Which of 10 films that contain selenium has a band gap of 1.477 eV, within 0.080 eV? The band gap is calculated for one candidate at a time, with r2SCAN in VASP. The following table lists the candidates together with their mean nearest-neighbour distance, taken from earlier calculations.

| candidate | crystal structure | film | mean nearest-neighbour distance (Å) |
|---|---|---|---|
| KHgSe(001) | C2/m | 7.2 Å | 2.9398 |
| Zn3SeS2(11-20) | P3m1 | 5.8 Å | 2.2971 |
| Rb2Pd3Se4(010) | Fddd | 11.1 Å | 2.6667 |
| Pb5Se2S3(010) | Immm | 9.2 Å | 2.9250 |
| Ca2TeSe(11-20) | R3m | 9.5 Å | 2.8397 |
| MnSeO3(100) | Pnma | 9.0 Å | 1.8060 |
| Pb3TeSe2(010) | C2/c | 19.8 Å | 3.0171 |
| Ge2SnTe2Se(11-20) | P3m1 | 6.3 Å | 2.6419 |
| Cd3TeSe2(110) | Cmc2_1 | 8.7 Å | 2.6308 |
| Zn5TeSeS3(010) | Imm2 | 5.9 Å | 2.3434 |

In the earlier results for films that contain selenium, the band gap was mostly smaller for crystals whose mean nearest-neighbour distance is larger. This trend guided the order in which candidates were examined.

First, KHgSe(001) is calculated, giving a band gap of 1.171 eV. The last value lies below the target. Moving to a smaller mean nearest-neighbour distance, Ca2TeSe(11-20) (2.8397 Å) is calculated, and 2.911 eV is obtained. A straight line through the last two results puts the target at a mean nearest-neighbour distance of about 2.9222 Å. Of the remaining candidates, Pb5Se2S3(010) comes closest (2.9250 Å), and it gives 1.180 eV. For the mean nearest-neighbour distance, the data obtained so far and the rule guiding the search place the wanted crystal between 2.8397 Å and 2.9250 Å. No untried candidate is found in this range, and the search is therefore closed without a match. Across three runs, the result nearest to 1.477 eV was recorded for Pb5Se2S3(010), at 1.180 eV.